We have 10 crystals of space group P3m1 and want the one whose effective electron mass is 0.21 mₑ, within 0.02 mₑ. Each candidate gets its own WC calculation in GPAW 26.7.0, one after another.

To start with, this is the minimum direct gap of each candidate from earlier calculations:

```
candidate,minimum direct gap (eV)
ScInN2,1.438
MgCd2S3,1.465
Ga3As2P,0.661
InBN2,0.811
GaBN2,2.986
ScAgS2,1.861
AlBN2,4.965
MgHgTeSe,0.328
ScInO3,2.221
MgPbTeSe,1.342
```

What guides the choice is a trend in earlier results for crystals of space group P3m1: where the minimum direct gap is larger, the effective electron mass is mostly larger too.

The first candidate is MgHgTeSe, with an effective electron mass of 0.05 mₑ. We're below the target, so we pick ScInN2, whose minimum direct gap of 1.438 eV is larger. That gives 0.20 mₑ. This is the one we wanted, and the search ends after two runs.